## A wanted mean nearest-neighbour distance among crystals of three elements: search notes

Aim: find which of 12 crystals of three elements reaches a mean nearest-neighbour distance of 2.9098 Å, give or take 0.0300 Å. Method PET-MAD-S 1.6, program UPET 0.3.1, one crystal at a time. The candidates with their known mean atomic mass:

\begin{tabular}{lrr}
\hline
candidate & structure & mean atomic mass (u) \\
\hline
ScNbSi2 & Pmn2\_1 & 48.5 \\
HfTiO4 & P2/c & 48.4 \\
BAsC2 & Pmm2 & 27.4 \\
In2SbAs & Cm & 106.6 \\
NaAgCl2 & Pmmn & 50.4 \\
LiMoO2 & R-3m & 33.7 \\
Mg3AsP & Cmme & 35.8 \\
NbVN2 & P-6 & 43.0 \\
Sc2GeSe & R-3m & 60.4 \\
CsMgF3 & cubic perovskite & 42.8 \\
In2GeTe4 & R-3m & 116.1 \\
V3WC4 & Pm-3m & 48.1 \\
\hline
\end{tabular}

In earlier results for crystals of three elements, mean atomic masses and mean nearest-neighbour distances mostly rise together, a higher mean atomic mass with a larger mean nearest-neighbour distance. That guides which candidate I try.

I begin with NaAgCl2 and get 2.7895 Å. The result is too low. Next is Sc2GeSe, with a mean atomic mass of 60.4 u, which is higher. It gives 2.7223 Å. The result for Sc2GeSe moved away from the target, against the rule of thumb, so mean atomic mass is not all that counts. I carry on. Since the value is too low, I pick In2SbAs, whose mean atomic mass is higher at 106.6 u. Result: 2.6913 Å. Against the rule of thumb, In2SbAs takes me further from the target. The mean atomic mass alone does not decide it, and I go on. Since the value is too low, I pick In2GeTe4, whose mean atomic mass is higher at 116.1 u. Result: 2.9051 Å. It matches 2.9098 Å within the tolerance, so this is the crystal I wanted.